**Finding the biaxial strain in the (001) plane that gives CeO2 (fluorite) a desired mean nearest-neighbour distance**

This section seeks the biaxial strain in the (001) plane at which CeO2 (fluorite) attains a mean nearest-neighbour distance of 2.3651 Å, to within 0.0010 Å, using PBE+D3 as implemented in GPAW. Calculations are available only at -1, -0.5, 0, +0.5 and +1 %, so the answer can be given only in terms of these settings.

The first run, at 0 %, gives 2.3570 Å. It is established that stretching a crystal usually moves its atoms apart. As the value found up to this point is too low, the search continued at +1 %, where the calculation gave 2.3683 Å. The last two runs, joined by a straight line, suggest that the target lies at about +0.72 %. The next run therefore uses +0.5 %, the nearest setting available, and gives 2.3626 Å. At this point the search stops without success. The results for +0.5 % and +1 % enclose the target of 2.3651 Å, yet these neighbouring settings both miss the tolerance. Of the two, +0.5 % comes closest with 2.3626 Å, and a linear estimate between them puts the target at approximately +0.72 %.